Search over biaxial strain in the (001) plane for HfTiO4 (I-4m2). Target mean nearest-neighbour distance: 1.982 Å within 0.001 Å. Each run is a PBEsol calculation in VASP. The available settings are -2.4, -1.2, 0, +1.2 and +2.4 %. No others can be run.

At 0 %, the first calculation gives 1.978 Å. The result is too low. From physics, stretching a crystal usually moves its atoms apart. That points to +1.2 % as the next setting. +1.2 % gives 1.982 Å. +1.2 % gives 1.982 Å, which meets the target. Two runs were needed.